Among 8 crystals of space group Pm, we look for one with a band gap of 2.16 eV, within 0.10 eV. Each candidate is calculated in turn with PBE0@PBE in GPAW. Each crystal structure had been relaxed with r2SCAN beforehand.

The candidates and their known mean atomic masses are as follows.

| candidate | mean atomic mass (u) |
|---|---|
| La3YO6 | 60.2 |
| CsKGe2Br6 | 79.7 |
| Si2GeSnO8 | 31.3 |
| GaIn3P4 | 67.3 |
| MgZnCd2Te4 | 103.1 |
| ZrSiGe2O8 | 32.7 |
| Bi5Sb3S12 | 89.7 |
| BaCaZrHfO6 | 54.3 |

Earlier results for crystals of space group Pm show that those with a higher mean atomic mass mostly have a smaller band gap. This guides the choice among the candidates.

1. We begin with ZrSiGe2O8. Its band gap comes out as 4.23 eV.
2. This is too high, so a crystal with a higher mean atomic mass is next: GaIn3P4, with 67.3 u. It gives 2.10 eV.

This result lies within the tolerance, which identifies the crystal being searched for.